At which biaxial strain in the (001) plane does the minimum direct gap of Ca2SiO4 (Pnma) come to 5.024 eV, within 0.008 eV? We answer this with calculations using r2SCAN in GPAW. Runs are possible only at -4.5, -3, -1.5 and 0 %, and the search therefore stays within this set.

At 0 %, the first calculation yields 4.902 eV. The value from the first run is too low. That run used an extreme setting, so the search moves to the one side left open and tries -1.5 %. The result is 4.969 eV.

A straight line through the last two runs reaches the target at about -2.7 %. The nearest available setting is -3 %, and it gives 5.025 eV. That meets the tolerance, so no further run is needed.

We collect every run from the steps above in the following table, in the order of execution.

```
strain (%)  minimum direct gap (eV)
0                             4.902
-1.5                          4.969
-3                            5.025
```